# A crystal with a chosen maximum zone-centre phonon frequency without LO shift among crystals of space group C2/m

To find, among 10 crystals of space group C2/m, the one with a maximum zone-centre phonon frequency without LO shift of 697.2 cm⁻¹, within 20.0 cm⁻¹, I calculated the candidates one by one using PET-OMat-S in UPET. Earlier calculations give the mean nearest-neighbour distance for every candidate, and I have collected these in the following table.

| candidate | mean nearest-neighbour distance (Å) |
|---|---|
| FeReB8 | 1.80 |
| Al5NiCu4 | 2.45 |
| Co2Rh | 2.50 |
| Ti3Cr2N5 | 2.04 |
| TiNb4N5 | 2.16 |
| Hf6TaSi7 | 2.64 |
| TiNb2VO8 | 2.01 |
| Si5Sn | 2.40 |
| Ta3CrMo2N6 | 2.16 |
| GaIn5Sb6 | 2.98 |

For crystals of space group C2/m, earlier results show the mean nearest-neighbour distance and maximum zone-centre phonon frequency without LO shift mostly move in opposite directions: where the mean nearest-neighbour distance is larger, the maximum zone-centre phonon frequency without LO shift is mostly lower. That guided the choice.

My first choice was Ta3CrMo2N6, and its maximum zone-centre phonon frequency without LO shift turned out to be 620.6 cm⁻¹. Since the result was below the target, I moved to Ti3Cr2N5, with a smaller mean nearest-neighbour distance of 2.04 Å, and got 599.5 cm⁻¹. Contrary to the rule of thumb, Ti3Cr2N5 took the value further from the target, which shows that the mean nearest-neighbour distance does not decide everything. The search went on nonetheless. Being too low, the result pointed to a crystal with a smaller mean nearest-neighbour distance. That was FeReB8, at 1.80 Å, with a result of 909.4 cm⁻¹. On a straight line through the previous two points the target falls at a mean nearest-neighbour distance of about 1.96 Å. Taking the nearest candidate left, TiNb2VO8 (2.01 Å), gave 689.8 cm⁻¹. That matches 697.2 cm⁻¹, so this crystal is the one the search was after.